### Which biaxial strain in the (001) plane gives PtSnS4 (P2/m) the wanted in-plane stress

To find the biaxial strain in the (001) plane at which the in-plane stress of PtSnS4 (P2/m) is -2.223 GPa, within 0.200 GPa, I ran a series of calculations with PBE+D3(BJ) in VASP. Bear in mind that the calculations can be set up at -2, -1, +1 and +2 % and at no other settings.

The first setting was -1 %, with a result of -1.115 GPa. Since the value was too high and more stretching needs more tensile stress, the sensible next step was -2 %. It gave -2.298 GPa. Since this lies within the tolerance, the search was complete after two runs. Interpolating between the runs, exactly -2.223 GPa would be reached at about -1.94 %.